Tuning the volume per atom of LiCrRu2 (Heusler) through the biaxial strain in the (001) plane

For LiCrRu2 (Heusler), where does the volume per atom hit 12.257 Å³, to within 0.020 Å³, as we vary the biaxial strain in the (001) plane? We find out with PET-MAD-S 1.6 in UPET. Keep in mind, though, that runs are possible at -1, -0.5, 0, +0.5 and +1 % and nowhere in between.

We start at 0 %, which gives 12.175 Å³. The value so far is too low, and since stretching a crystal usually gives it more volume, the next setting to try is +1 %, which gives 12.335 Å³. Following a straight line through the last two results lands us near +0.51 %. Running at the closest setting, +0.5 %, we get 12.253 Å³. That is close enough, and with three runs made the search is finished.